**Which biaxial strain in the (100) plane gives NbFePb2O6 (P4/mmm) the density we want**

Here's the question. At what biaxial strain in the (100) plane does the density of NbFePb2O6 (P4/mmm) reach 8.448 g/cm³, within 0.010 g/cm³? We answer it with PBE calculations in VASP. The choices are -1, -0.5, 0, +0.5 and +1 %. Those are the only settings we can run.

First run: 0 %. Result: 8.391 g/cm³.

The last value was too low. We know stretching a crystal usually lowers its density. That tells us the side to search. -0.5 % is next, and it gives 8.447 g/cm³.

This one is within the tolerance. So we are finished. It took two runs.